Screening crystals that contain oxygen for a chosen mean nearest-neighbour distance

I searched 15 crystals that contain oxygen for one with a mean nearest-neighbour distance of 2.1674 Å, allowing 0.0200 Å either way. The mean nearest-neighbour distance of each candidate came from a separate MACE-MPA-0 calculation in MACE 0.3.16.

For each candidate, the mean atomic mass is already known, as listed below.

\begin{tabular}{lrr}
\hline
candidate & structure & mean atomic mass (u) \\
\hline
ZrHfSn2O6 & Pmm2 & 60.31 \\
Zr2HfVO8 & Pmm2 & 44.99 \\
ZrGe2SnO8 & P-1 & 40.27 \\
AlGaO3 & Pmn2\_1 & 28.94 \\
Sr2MgWO6 & Fm-3m & 47.94 \\
Ba2ZrTiO6 & Amm2 & 50.97 \\
Na4TiSnO6 & C2 & 29.54 \\
LuBiO3 & I4/mcm & 86.39 \\
La3Al4BiO12 & Im-3m & 46.28 \\
BaTi3Pb2O9 & Cmmm & 55.95 \\
NaTa2BiO6 & Fm-3m & 68.99 \\
ScGaN2O8 & P-4 & 22.56 \\
LaScO3 & P2/m & 46.37 \\
MgNb2O6 & P4\_2/mnm & 34.01 \\
Li4SO3 & P3m1 & 13.48 \\
\hline
\end{tabular}

For crystals that contain oxygen, earlier results suggest a trend: the mean atomic mass and the mean nearest-neighbour distance tend to rise together, so those with a higher mean atomic mass mostly have a larger mean nearest-neighbour distance. This guides which one to pick.

1. For the first run I took La3Al4BiO12, and the result is 2.0658 Å.
2. That is too low, so the next candidate should have a higher mean atomic mass: Ba2ZrTiO6, with a mean atomic mass of 50.97 u. It gives 2.1440 Å.
3. A linear estimate from the last two runs gives a mean atomic mass of roughly 52.37 u. The nearest crystal still available is BaTi3Pb2O9 (55.95 u), with a result of 2.1545 Å.

This is close enough to the target of 2.1674 Å, so the search ends here, after three runs.